Target minimum direct gap of LiO (P6_3/mmc): search over the biaxial strain in the (0001) plane

The aim is to find the biaxial strain in the (0001) plane at which the minimum direct gap of LiO (P6_3/mmc) reaches 2.859 eV within 0.006 eV. Each run uses r2SCAN in GPAW 26.7.0. Only the settings -1.5, -0.75, 0, +0.75 and +1.5 % are available for calculation.

The search starts at +1.5 %, which gives 2.881 eV.

At the starting setting, which lies at one end of the range, the value came out too high. All remaining candidates lie on one side of this setting. Of these, 0 % was run next. Its result is 2.826 eV.

The last two runs, joined by a straight line, point to about +0.90 %. The closest available setting, +0.75 %, gives 2.855 eV.

This result matches the target of 2.859 eV within the tolerance. The search ends here, after three runs.